The aim is to find the biaxial strain in the (10-10) plane at which MnFe2 (CdI2 type) has a volume per atom of 11.51 Å³, to within 0.02 Å³. Calculations were carried out with PBE in GPAW 26.7.0. Calculations are available only at -1.5, -0.75, 0, +0.75 and +1.5 %.

At 0 %, the initial calculation yields 11.30 Å³. The result up to this point is too low. Given that stretching a crystal usually gives it more volume, the setting +0.75 % is taken next, and it gives 11.40 Å³.

A straight line through the last two runs reaches the target at about +1.57 %. The nearest available setting, +1.5 %, gives 11.50 Å³. This agrees with the target of 11.51 Å³ within the tolerance, and the search ends after three runs.